Finding a crystal with a chosen effective electron mass among crystals that contain hafnium

In this example we had 14 crystals that contain hafnium and wanted to find one with an effective electron mass of 0.164 mₑ, within 0.020 mₑ. We calculated the effective electron mass with PBE in the unnamed code, one candidate at a time.

For each candidate, the band gap was available from earlier calculations, and we gathered these values into the table below.

```json
[
  {"candidate": "BaSrHfPbO6 (Pmm2)", "band gap (eV)": 1.4},
  {"candidate": "Ba4ZrHfTi2O12 (Amm2)", "band gap (eV)": 2.4},
  {"candidate": "Zr2HfSiO8 (Cmmm)", "band gap (eV)": 2.5},
  {"candidate": "Hf4SeS7 (R3m)", "band gap (eV)": 0.6},
  {"candidate": "BaHfTiSnO6 (F-43m)", "band gap (eV)": 2.4},
  {"candidate": "HfGeO4 (P2_1/c)", "band gap (eV)": 2.4},
  {"candidate": "HfGeSn4N8 (Pm)", "band gap (eV)": 0.4},
  {"candidate": "Sr2HfSnO6 (Fm-3m)", "band gap (eV)": 3.8},
  {"candidate": "ZrHfSn2O8 (Pmmm)", "band gap (eV)": 1.8},
  {"candidate": "SrHfO3 (P4/mbm)", "band gap (eV)": 3.7},
  {"candidate": "Hf2Si3C5 (P3m1)", "band gap (eV)": 1.0},
  {"candidate": "Hf3Ge3N8 (R3)", "band gap (eV)": 1.1},
  {"candidate": "ZrHfTi2O8 (C222)", "band gap (eV)": 2.2},
  {"candidate": "HfSeO5 (Pnma)", "band gap (eV)": 2.8}
]
```

Among crystals that contain hafnium, a larger band gap had mostly gone together with a larger effective electron mass in earlier results. This pattern helped us decide which candidate to try. The first candidate was Hf3Ge3N8, and its effective electron mass came out as 0.316 mₑ. We were above the target. Following the rule of thumb, we tried HfGeSn4N8, whose band gap of 0.4 eV is smaller. The result was 0.158 mₑ. This was the crystal we had been looking for, so the search stopped here.